Target: a volume per atom of 11.83 Å³ for GaIn2BN4 (Cm), within 0.03 Å³. The pressure is varied in PBE runs with VASP 6.6.1. The only available settings are 0, 2, 4 and 6 GPa.

At 0 GPa, the first run gives 12.36 Å³. The current result is too high. This points to 2 GPa, because pressure lowers the volume per atom, and the run at 2 GPa gives 12.17 Å³. A straight line through the two latest runs hits the target at about 5.6 GPa. At 6 GPa, the nearest available setting, the result is 11.85 Å³. The target, 11.83 Å³, is reached within tolerance, so the search ends here after three runs.

All runs described above, in the order they were made:

```
pressure (GPa)  volume per atom (Å³)
0                              12.36
2                              12.17
6                              11.85
```